Search over shear strain between [11-20] and [0001] for the Fermi velocity of MnTe (NiAs type)

The aim was a Fermi velocity of 3.38 ×10⁵ m/s for MnTe (NiAs type), with a tolerance of 0.01 ×10⁵ m/s, reached by varying the shear strain between [11-20] and [0001]. All runs were done in CP2K at the PBE level. The geometries used here came from an earlier relaxation with PBEsol. Runs were available for 0, +2.25, +4.5 and +6.75 %, and only for these.

The search began at 0 %, which gave 3.29 ×10⁵ m/s.

Next came +2.25 %, which gave 3.31 ×10⁵ m/s. It was chosen because the first run, made at an extreme setting, had given a value that was too low, leaving settings on one side only.

The step had been in the right direction but too short. The next run, at +4.5 %, went further and gave 3.38 ×10⁵ m/s.

The result lay within the tolerance of the target, so no further runs were made.